## Target mean nearest-neighbour distance in crystals of space group I4_1/amd: a candidate search

A mean nearest-neighbour distance of 3.080 Å, with a tolerance of 0.040 Å, is to be found among 14 crystals of space group I4_1/amd. Each candidate is calculated separately with PET-OMat-S in UPET 0.3.1.

The mean atomic mass is already known for every candidate and is listed below.

| candidate | mean atomic mass (u) |
|---|---|
| CaTi2S4 | 37.7 |
| BiVO4 | 54.0 |
| LiGaO2 | 27.2 |
| Mo2P | 74.3 |
| MgHfN2 | 57.7 |
| NiPd | 82.6 |
| VO2 | 27.6 |
| HfO2 | 70.2 |
| HfTiO4 | 48.4 |
| Ti2N | 36.6 |
| AlAg | 67.4 |
| LiAlO2 | 16.5 |
| Sn | 118.7 |
| LiInO2 | 38.4 |

For crystals of space group I4_1/amd, earlier results show that a higher mean atomic mass mostly goes with a larger mean nearest-neighbour distance. This was used to guide the choice.

For Ti2N, taken as the first candidate, 2.055 Å is obtained.

To bring the result up, Sn was tried, having a higher mean atomic mass of 118.7 u. It gives 3.094 Å.

This crystal meets the tolerance and is the one that was looked for.